We want to find, among 12 crystals of space group P2/m that contain platinum, one with a mean nearest-neighbour distance of 2.625 Å, give or take 0.010 Å. Candidates are calculated one after another with MACE-MPA-0 in MACE 0.3.16. We already have the mean atomic mass for all the candidates. It is given in the table below.

```
candidate    mean atomic mass (u)
Ni5Pt                       81.42
Co4PdPt2Ru                 104.17
Cu2PdPtO4                   61.57
MnNiPdPt                   103.78
Cu5Pt                       85.47
Fe3CoNiPt3                 108.80
NiPtMo2                    111.42
Ag3Pt                      129.67
Co2PtRh                    103.96
AgAu2Pt                    174.22
Ta12AlAgPt2                168.53
LiAu2Pt                    148.99
```

In earlier work on crystals of space group P2/m that contain platinum, the mean nearest-neighbour distance has generally been larger where the mean atomic mass is higher, so we pick candidates with that in mind.

For Co2PtRh, the first candidate, the calculated mean nearest-neighbour distance is 2.472 Å.

The result is too low. Choosing a higher mean atomic mass, we take Ag3Pt, whose mean atomic mass is 129.67 u, and get 2.822 Å.

The linear estimate from the last two results is a mean atomic mass of about 115.20 u. The closest remaining candidate is NiPtMo2, at 111.42 u, which gives 2.700 Å.

Since the value is too high, a crystal with a lower mean atomic mass comes next. That is Co4PdPt2Ru, at 104.17 u, and it yields 2.624 Å.

That makes this the crystal we were after, and the search is complete.